The question for NaLiMn2S4 (Pmm2) is at which biaxial strain in the (001) plane its volume per atom reaches 17.84 Å³, within 0.02 Å³. We answer it with PBE calculations in GPAW. The setup allows runs at -0.5, 0, +0.5 and +1 % only, and nothing in between.

A first run at 0 % yields 17.62 Å³. Our current value was too low. Physics helps here: stretching a crystal usually gives it more volume. That fixes the side of the next setting, +0.5 %, and the run there gave 17.73 Å³.

Taking a straight line through the last two runs, we expect the target near +1.00 %. The run at +1 %, the nearest setting available, gives 17.84 Å³. This result is inside the tolerance, so the search is complete.